We search 15 crystals of space group Pm-3m for one whose bulk modulus equals 62.5 GPa within 9.0 GPa. Each candidate requires a calculation with PET-OMat-S, carried out in UPET 0.3.1. Earlier calculations give the mean nearest-neighbour distance for each candidate, as shown below.

```
candidate,mean nearest-neighbour distance (Å)
Zr4C3N,2.3404
Na3LiCl4,2.7947
TiTa3B4,2.2894
ZrHf3N4,2.2745
Fe3GeC,2.0158
HgRu3C,2.2208
Li8Te3S,2.6423
Mg3PbSe4,2.8748
Mg3SbH3,2.6252
MgIr3N,2.2218
TiO,2.0360
Sn,3.0874
Ni4N,2.0149
Hg3PbTe4,3.1372
ZrRu3C,2.2146
```

In earlier results for crystals of space group Pm-3m, the mean nearest-neighbour distance and the bulk modulus mostly move in opposite directions: a larger mean nearest-neighbour distance goes with a lower bulk modulus. This is used to select the next candidate.

1. The search opens with Sn. Its bulk modulus is 47.1 GPa.
2. Too low. We move to a smaller mean nearest-neighbour distance and take Mg3PbSe4, whose mean nearest-neighbour distance is 2.8748 Å. The result is 57.3 GPa.

This crystal is therefore the one that was sought, and the search ends here.